The question addressed is at which biaxial strain in the (110) plane the mean nearest-neighbour distance of NbCo2 (cubic Laves) reaches 2.4770 Å, within 0.0030 Å. This is answered by PET-MAD-S 1.6 calculations in UPET. The runs are limited to -2.25, -1.5, -0.75 and 0 %, and no other settings can be calculated.

A first run was made at 0 %, giving 2.4935 Å. The result so far is too high. Given that stretching a crystal usually moves its atoms apart, the appropriate next setting is -0.75 %, and the value obtained with it is 2.4758 Å. With 2.4758 Å at -0.75 %, the target is reached within the tolerance after two runs.